## Search for the biaxial strain in the (0001) plane that gives Mo2Se3S (P-6m2) the wanted effective hole mass

Here the question is at what biaxial strain in the (0001) plane the effective hole mass of Mo2Se3S (P-6m2) comes to 1.209 mₑ within 0.010 mₑ, and it is answered by SCAN calculations run in VASP. Structural relaxation had been carried out separately with PBE+D3(BJ), prior to the calculations reported here. Only the settings -1.5, -1, -0.5 and 0 % were accessible in the calculations.

A value of 1.067 mₑ is obtained in the first run, at 0 %.

At the outermost setting the value already fell short of the target, which leaves settings on one side only. Of these, -0.5 % is run next, with a result of 1.131 mₑ.

A straight line through the last two runs reaches the target at about -1.11 %. The nearest available setting is -1 %, which gives 1.207 mₑ.

Since this is within the tolerance, no further runs are needed, and the search is complete after three runs.

Listed in the following table, in the order in which they were carried out, are all runs described above.

```
strain (%)	hole mass (mₑ)
0	1.067
-0.5	1.131
-1	1.207
```